**Biaxial strain in the (11-20) plane as a control on the maximum zone-centre phonon frequency without LO shift of Ga2AsP (R3m)**

At which biaxial strain in the (11-20) plane does the maximum zone-centre phonon frequency without LO shift of Ga2AsP (R3m) reach 324.98 cm⁻¹, within 1.00 cm⁻¹? I answer this question with calculations using PET-OMat-S in UPET 0.3.1. Calculations are available only at the following settings: -1.5, -0.75, 0, +0.75 and +1.5 %.

The run at 0 %, with which I began, gives 336.89 cm⁻¹.

This is too high. Since one run does not tell me in which direction to move, I made a second run at +1.5 %, which gives 325.09 cm⁻¹.

With this result inside the tolerance, no further runs are needed. The search took two runs.